**Finding the biaxial strain in the (110) plane that gives Sn (I4/mmm) a wanted volume per atom**

We determine the biaxial strain in the (110) plane for which the volume per atom of Sn (I4/mmm) equals 26.02 Å³ within 0.04 Å³, and we do so by running LDA calculations in VASP. For this question, the available settings are -2.4, -1.2, 0, +1.2 and +2.4 %, and we cannot compute any values in between.

The first run, at +2.4 %, gives 26.21 Å³. So far the result is too high. We know that stretching a crystal usually gives it more volume. This points to +1.2 %, which yields 26.04 Å³. The result falls within the tolerance, so no further run is needed.